Using VASP 6.6.1 with PBEsol, we search for the biaxial strain in the (001) plane that brings the static permittivity of Ba2TiSnO6 (Fm-3m) to 38.8 within 0.5. Runs can be carried out only at -0.8, 0, +0.8 and +1.6 %, with no intermediate settings.

A first calculation at −0.8 % returns 30.0. The first run used a setting at one end of the available range and gave a value below the target, so only settings on one side remain. The next run, at 0 %, gives 31.1. Right direction, insufficient step: we continue to +0.8 % and obtain 34.0. Drawing a straight line through the last two results points to about +2.12 %. The run at +1.6 %, closest to this, gives 39.1. The result is close enough to the target of 38.8, so no further runs are needed.